Our goal here is a mean nearest-neighbour distance of 1.92 Å for ZrGeO4 (Pmn2_1), within 0.01 Å. We vary the biaxial strain in the (100) plane and calculate each setting with rigid-ion Morse in LAMMPS 22 Jul 2025. The runs are limited to -1.5, 0, +1.5 and +3 %, and nothing in between.

Running first at 0 %, we get 1.94 Å.

Right now we are too high. Here the physics helps: stretching a crystal usually moves its atoms apart. That points us to -1.5 %, which gives 1.92 Å.

That is within the tolerance, so we stop here after two runs.